**Matching a required density within crystals of space group P6_3/m**

The aim is to find which of 12 crystals of space group P6_3/m has a density of 2.66 g/cm³, to within 0.20 g/cm³. The density is calculated for one candidate at a time with PBE in the unnamed plane-wave code. For each candidate, the mean atomic mass is known in advance:

```json
[
  {"candidate": "Ge3N4", "mean atomic mass (u)": 39.13},
  {"candidate": "SiSe3", "mean atomic mass (u)": 66.25},
  {"candidate": "InS3", "mean atomic mass (u)": 52.75},
  {"candidate": "Al6W", "mean atomic mass (u)": 49.39},
  {"candidate": "SiCl3", "mean atomic mass (u)": 33.61},
  {"candidate": "Ru3Si", "mean atomic mass (u)": 82.82},
  {"candidate": "In3Mo3Te", "mean atomic mass (u)": 108.56},
  {"candidate": "NbH3", "mean atomic mass (u)": 23.98},
  {"candidate": "K3TaO3", "mean atomic mass (u)": 49.46},
  {"candidate": "Be3Bi", "mean atomic mass (u)": 59.00},
  {"candidate": "Na3AlO3", "mean atomic mass (u)": 20.56},
  {"candidate": "Ge3P4", "mean atomic mass (u)": 48.83}
]
```

In earlier results for crystals of space group P6_3/m, those with a higher mean atomic mass have mostly had a higher density. This trend, which holds for crystals of space group P6_3/m, is used to guide the choice. First, Ru3Si is calculated: 10.10 g/cm³. The value is above the target. The next candidate has a lower mean atomic mass: Na3AlO3, at 20.56 u, which gives 2.33 g/cm³. Drawing a straight line through the two latest results gives a mean atomic mass of about 23.20 u. NbH3, with 23.98 u, is the nearest of those remaining and gives 5.12 g/cm³. The search ended without a match. Going by the results so far and the rule that guided the search, the wanted crystal should have a mean atomic mass between 20.56 u and 23.98 u, but none of the untried candidates falls within that range. The closest result was that of Na3AlO3, at 2.33 g/cm³.